## Strain along [110] under uniaxial stress needed to reach a target mean nearest-neighbour distance for SiC (zinc blende)

For SiC (zinc blende), runs with PBE in CP2K search for the strain along [110] under uniaxial stress that brings the mean nearest-neighbour distance to 1.8935 Å, within 0.0003 Å. Sampling is restricted to -2.4, -1.2, 0, +1.2 and +2.4 %, with nothing in between.

A first calculation at -2.4 % returns 1.8742 Å. So far the result is too low. Because stretching a crystal usually moves its atoms apart, the search turns to 0 %. The run there gives 1.8936 Å. The target of 1.8935 Å is met within the tolerance, and the search is complete after two runs.